## GaN (zinc blende): the biaxial strain in the plane normal to [001] required for a prescribed band gap

We sought the biaxial strain in the plane normal to [001] at which the band gap of GaN (zinc blende) reaches 1.77 eV, within 0.02 eV, using LDA calculations in the unnamed plane-wave code. Runs can be carried out only at -3, -2.5, -2, -1.5, -1, -0.5, 0, +0.5, +1, +1.5, +2, +2.5 and +3 %, with no intermediate settings.

A first calculation at -2 % gives a value of 2.01 eV. With the value above the target and only one point available, we added a run at 0 %, which yields 1.96 eV. The value approaches the target but does not yet reach it. Going further, to +0.5 %, gives 1.89 eV. A straight line through the last two runs reaches the target at about +1.36 %. The nearest available setting is +1.5 %, which gives 1.78 eV. After four runs, the setting +1.5 % yields 1.78 eV, which satisfies the target of 1.77 eV.